To find the pressure at which Fe2TeS6 (P4_2/mnm) has a net spin moment per atom of 0.53 μB (within 0.01 μB), I ran a series of AM05 calculations in VASP. Structural relaxation was carried out separately, with r2SCAN, prior to these calculations. The available settings are limited to 0, 5, 10, 15 and 20 GPa, so the answer has to be taken from among these.

At 15 GPa, the calculation gives 0.28 μB.
This falls short of the target. To find out which direction raises it, a second run at 5 GPa was made, giving 0.36 μB.
The last step went the right way but not far enough, so the next run was at 0 GPa, further on. It gave 0.54 μB.
This lies within the tolerance, so the search ends here.
By interpolating the calculated results, the setting for exactly 0.53 μB comes out at approximately 0.28 GPa.